## Matching a density within crystals of the CsCl type that contain cobalt

This search goes through 12 crystals of the CsCl type that contain cobalt until one reaches a density of 8.172 g/cm³ within 0.100 g/cm³. Calculations use r2SCAN in VASP, one candidate at a time.

The mean atomic mass of each candidate is already known:

```
candidate  mean atomic mass (u)
GaCo                         64
CoSi                         44
TaCo                        120
NbCo                         76
CoNi                         59
CoCu                         61
VCo                          55
AlCo                         43
CoMo                         77
MnCo                         57
CoRu                         80
BeCo                         34
```

The choice of candidate follows a trend seen in earlier results for crystals of the CsCl type that contain cobalt: a higher mean atomic mass mostly comes with a higher density.

1. First, CoNi is calculated, giving a density of 8.902 g/cm³.
2. Above the target, so the search turns to a lower mean atomic mass. VCo, at 55 u, yields 7.566 g/cm³.
3. The result is below the target. We move to a higher mean atomic mass and try MnCo (57 u), which gives 8.232 g/cm³.

This crystal meets the target of 8.172 g/cm³ within tolerance, so the search stops.